Calculations with PET-OMAD-S in UPET were used to find the share of P replaced by As that brings the transverse speed of sound of TaP (I4_1md) to 2.702 km/s within 0.020 km/s. Within this data set, the setting takes the values 0, 25, 50, 75 and 100 % only.

The first run, at 0 %, gives 3.091 km/s. A value that is too high at the very end of the range leaves only the settings on one side to be tried, and the search accordingly moved to 50 %, where the result was 2.890 km/s.

The last two results, connected by a straight line, meet the target at about 97 %. At 100 %, the closest available setting, the result is 2.712 km/s. With this result inside the tolerance, the search is complete. It required three runs.

The following table lists all runs in chronological order.

| share replaced (%) | transverse speed of sound (km/s) |
|---|---|
| 0 | 3.091 |
| 50 | 2.890 |
| 100 | 2.712 |